At which biaxial strain in the (110) plane does the mean nearest-neighbour distance of ZrSiO4 (I4_1/amd) come to 1.7229 Å, within 0.0009 Å? Calculations with r2SCAN+D3(BJ) in the unnamed plane-wave code give the answer. Results can be looked up for the settings 0, +1.5, +3 and +4.5 %, but not for any intermediate setting.

A first calculation at +3 % yields 1.7170 Å.

The value so far is too low. Since stretching a crystal usually moves its atoms apart, the next run moves to +4.5 %, which gives 1.7227 Å.

The result lies within the tolerance, and no further runs are needed.